**Which of the films with (100) faces meets the density of states near the Fermi level requirement**

We search 13 films with (100) faces for a density of states near the Fermi level of 0.24 states/eV per atom within 0.03 states/eV per atom, running PBE in CP2K on one candidate after another. The following table gives the mean nearest-neighbour distance of the candidates, taken from earlier calculations.

```
candidate,crystal structure,film,mean nearest-neighbour distance (Å)
NiPtGe2(100),Pmn2_1,7.3 Å,2.427
ZrNiSi2(100),Pmn2_1,7.7 Å,2.430
HfNi2Si2(100),I4/mmm,7.4 Å,2.358
TaNb2Mo2(100),–,"13 Å, Ta at the surface",2.711
Nb2NiW3(100),–,"10 Å, Ni at the surface",2.637
PtGe2(100),Pnnm,5.8 Å,2.468
NiRuGe2(100),P2_1,9.5 Å,2.439
Nb3Mo4(100),C2/m,10.1 Å,2.678
CoNiSiGe(100),P2_1,9.0 Å,2.341
OsB2(100),Pmmn,8.7 Å,1.891
Cu2Pd5(100),C2/m,10.9 Å,2.637
AlNiCu(100),Imm2,6.9 Å,2.487
La2BiO2(100),I4/mmm,8.2 Å,2.494
```

Within films with (100) faces, a larger mean nearest-neighbour distance mostly means a higher density of states near the Fermi level, as earlier results show. This trend steers the selection.

The first candidate is TaNb2Mo2(100), with a density of states near the Fermi level of 0.86 states/eV per atom.

Too high. The next choice is CoNiSiGe(100), with a smaller mean nearest-neighbour distance of 2.341 Å, and it returns 0.54 states/eV per atom.

That is too high, so the next candidate has a smaller mean nearest-neighbour distance: OsB2(100), at 1.891 Å. It gives 0.25 states/eV per atom.

This crystal meets the target of 0.24 states/eV per atom, so the search ends after three runs.